## Which biaxial strain in the (001) plane brings BeCl2 (Ibam) to the wanted effective hole mass

You wanted to know at which biaxial strain in the (001) plane BeCl2 (Ibam) has an effective hole mass of 2.85 mₑ, to within 0.02 mₑ. I ran r2SCAN+D3(BJ) in VASP at several settings to find out. Only 0, +1.2, +2.4 and +3.6 % are available as settings for these runs.

I started at +2.4 %, which gave 3.15 mₑ. Too high, but with only one run I couldn't tell which way to move. A second run at +3.6 % gave 3.25 mₑ. Wrong direction. Going to the other side, at +1.2 %, gave 3.00 mₑ. Going by a straight line through the last two points, about -0.2 % should hit the target. The nearest setting, 0 %, gave 2.86 mₑ. This lands close enough to the target of 2.85 mₑ, and the search ended after four runs.